Search over strain along [100] under uniaxial stress for TaNO (P2_1/c). Goal: density = 10.62 g/cm³ within 0.01 g/cm³. Runs: SevenNet-l3i5, SevenNet 0.13.0. Runs are available only at 0, +1, +2 and +3 %.

Start at 0 %. Result: 10.70 g/cm³.

+1 % was chosen next because stretching a crystal usually lowers its density and the value so far is too high. It gives 10.66 g/cm³.

A line through the last two results gives about +2.0 %. Nearest setting is +2 %, result 10.62 g/cm³.

The result is close enough to 10.62 g/cm³. Search ends.